## Choosing the strain along [010] under uniaxial stress that gives MgCd2SnO4 (Amm2) a target transverse strain

The task: find the strain along [010] under uniaxial stress at which MgCd2SnO4 (Amm2) has a transverse strain of −0.3 %, give or take 0.1 %. Each trial is a PBE+D3(BJ) calculation run in Quantum ESPRESSO. The available settings are limited to -2, -1, +1 and +2 %.

The first run, at +2 %, gives −0.6 %.

So far the result is too low. Here it helps that a crystal that is stretched in one direction usually shrinks across it. Following that, we move to +1 %, which gives −0.3 %. That is within the tolerance of the target, so no further runs are needed.